Calculations with PET-OMAD-S, run in UPET, are used here to find the pressure that brings the lattice parameter a of Be4Te3Se (P-4m2) to 3.786 Å within 0.005 Å. The search is confined to 0, 2, 4 and 6 GPa, as these are the only settings at which runs can be made.

At 0 GPa, the starting point, the result is 3.891 Å. The result so far is too high, and physics points the way: pressure usually shortens the lattice parameters. Moving accordingly to 4 GPa gives 3.818 Å.

A linear estimate puts the target at about 5.8 GPa. With 6 GPa as the closest available setting, the calculation returns 3.788 Å. That meets the target within the tolerance, so no further runs are needed.